The question here is at which share of Pb replaced by Sn the band gap of MgPbSe2 (R-3m) reaches 1.7 eV, within 0.1 eV. We answer it with GLLB-SC calculations in GPAW. The geometries going into these calculations come from a prior relaxation with PBE. Only the following settings are available for runs: 0, 33.3, 66.7 and 100 %.

Running at 66.7 % first, we obtain 1.2 eV. Too low so far. A second run at 100 % will show which direction to take, and it gives 1.1 eV. The last step went the wrong way, so we turn around and try 0 %, on the other side. It gives 1.6 eV. That is close enough to 1.7 eV, and the search ends after three runs.